From 8 crystals that contain lithium, a crystal with a mean nearest-neighbour distance of 2.0039 Å, within 0.0200 Å, was sought. Each candidate was calculated individually with r2SCAN in GPAW. The following table gives the mean atomic mass of each candidate, which was available beforehand.

| candidate | structure | mean atomic mass (u) |
|---|---|---|
| Li6SeC | P-6m2 | 17 |
| Li3NbTe3Se | R3m | 72 |
| LiInSe2 | P-4m2 | 70 |
| LiAsSe2 | Cc | 60 |
| NaLiAl2S4 | P3m1 | 27 |
| LiPd | WC type | 57 |
| LiGa2Ir | Heusler | 85 |
| Li4PH | I4_1/a | 10 |

Among crystals that contain lithium, earlier results showed that the mean nearest-neighbour distance was mostly larger where the mean atomic mass was higher, and candidates were chosen accordingly.

The initial candidate, Li6SeC, gave a mean nearest-neighbour distance of 2.1836 Å.

Since the value exceeded the target, the next candidate had a lower mean atomic mass. This was Li4PH (10 u), which gave 2.0062 Å.

This matched the target of 2.0039 Å within the tolerance, so this crystal was the one being looked for.